The task is to find a share of Ge replaced by C for SiGe (Pm). At that share of Ge replaced by C, the formation energy should be 0.1300 eV/atom, within 0.0200 eV/atom. Calculations with PBE in VASP 6.6.1 answer this. The settings at which a calculation may be performed are restricted to 0, 12.5, 50, 87.5 and 100 %.

The search begins at 87.5 %. There the value is 0.4120 eV/atom. The value is too high. With one run, the direction is open. A second run at 100 % yields 0.4381 eV/atom.

The value moved away from the target. The direction must change. A run at 50 % gives 0.2729 eV/atom. A straight line through the last two runs reaches the target at about 7 %. The nearest available setting is 12.5 %. It gives 0.1428 eV/atom. The target is met within the tolerance. That ends the search after four runs.